### Selecting crystals of space group C2/c by band gap

Which of 14 crystals of space group C2/c has a band gap of 1.37 eV, within 0.20 eV? The band gap is calculated with r2SCAN in the unnamed code, one candidate at a time. Values of volume per atom from earlier calculations are available for all candidates and are shown in the following table.

| candidate | volume per atom (Å³) |
|---|---|
| Mn5Ge2 | 14.8 |
| YNbO4 | 12.3 |
| Cu6Sn5 | 17.7 |
| ScNbO4 | 11.0 |
| Sc3InN4 | 11.7 |
| MgH2SO5 | 9.9 |
| LaTaO4 | 13.8 |
| LaBiO4 | 14.9 |
| ScAsS2 | 22.1 |
| AuSbTe | 28.4 |
| Mg3Al2N4 | 10.8 |
| CaO2 | 12.3 |
| ScGaInN3 | 11.2 |
| LaNbO4 | 14.0 |

Earlier results show a trend for crystals of space group C2/c. Those whose volume per atom is larger mostly have a smaller band gap, and this guides the selection. The first candidate is LaTaO4, with a band gap of 4.63 eV. Above target, so the search moves to Cu6Sn5, with a larger volume per atom (17.7 Å³), and obtains 0.00 eV. A linear estimate from the last two results points to a volume per atom near 16.5 Å³. The closest remaining candidate is LaBiO4, at 14.9 Å³, with 1.45 eV. This crystal fits the requirement within the tolerance, which completes the search after three runs.